Among 10 crystals that contain cadmium, find one with an extinction coefficient at 193 nm of 2.202 (tolerance 0.090). Calculations: HSE06 in VASP 6.6.1, one candidate per run. The band gap of every candidate is already known from previous calculations:

```
candidate          structure  band gap (eV)
CsCdF3      cubic perovskite          5.331
RbCdF3      cubic perovskite          5.177
Mg5CdO6                P-6m2          3.269
CdCu2SiTe4              Aem2          1.227
CdCu2SiTe4              Ama2          1.240
CdCu2SiTe4             I-42m          1.313
NaCdF3      cubic perovskite          4.503
CdCu2SiTe4               I-4          1.404
Ba3CdO4                 Amm2          1.564
KCdF3       cubic perovskite          5.073
```

Earlier results for crystals that contain cadmium show that a larger band gap mostly goes with a lower extinction coefficient at 193 nm, which guides the choice here.

First candidate CsCdF3, result 0.006. Too low. A smaller band gap should help, so the next candidate is CdCu2SiTe4 (I-4), with a band gap of 1.404 eV. It gives 2.143. This crystal fits, so the search stops.